# MgIn4CdS8 (F-43m): mean nearest-neighbour distance as controlled by share of In replaced by Al

Using PET-OMAD-S in UPET 0.3.1, the share of In replaced by Al was adjusted from run to run to bring the mean nearest-neighbour distance of MgIn4CdS8 (F-43m) to 2.4399 Å, within 0.0050 Å. The available settings are limited to 0, 25, 50, 75 and 100 %.

The first run, at 25 %, gives 2.4840 Å.

Too high so far. To establish the direction, a second point is taken at 75 %, which yields 2.4420 Å.

That lies close enough to 2.4399 Å, and the search stops after two runs.